At which pressure does the lattice parameter a of Pt (fcc) reach 3.88 Å, within 0.01 Å? EAM calculations in LAMMPS answer this. Calculations are available only at the following settings: 0, 5, 10 and 20 GPa.

Starting at 20 GPa, the value comes out as 3.84 Å. Because pressure usually shortens the lattice parameters and the value so far is too low, 5 GPa is the setting to try next. It gives 3.90 Å. A straight line through the two latest runs gives about 10.0 GPa. Rounded to the nearest setting, 10 GPa, the run yields 3.88 Å. With this value inside the tolerance, the search is complete after three runs.